Biaxial strain in the (001) plane required for a target volume per atom in SiGe2Sn (C2/m)

Target: a volume per atom of 24.9 Å³ for SiGe2Sn (C2/m), within 0.1 Å³. Parameter: biaxial strain in the (001) plane. Method: GFN1-xTB in tblite. Only the settings -2, -1, 0, +1 and +2 % can be run.

The search starts at +2 %, with a result of 26.0 Å³.
So far the value is too high. It is known that stretching a crystal usually gives it more volume. The next setting is therefore 0 %, which gives 25.4 Å³.
The linear estimate is −1.7 %. The next run is therefore at −2 %, and it gives 24.9 Å³.
This is within the tolerance, and the search ends.